## Determination of the biaxial strain in its plane at which SnSb2Te4 (single layer) attains a specified ionisation energy

The question considered is which biaxial strain in its plane brings the ionisation energy of SnSb2Te4 (single layer) to 4.86 eV, with a tolerance of 0.01 eV. It is answered by PBE calculations in VASP. Results exist for the settings -0.8, 0, +0.8 and +1.6 % only. Intermediate settings were not computed.

The first run, at 0 %, gives 4.96 eV. The result lies above the target. To establish the direction, a second calculation is performed at -0.8 %, which yields 4.86 eV. The search therefore ends, having required two runs in total.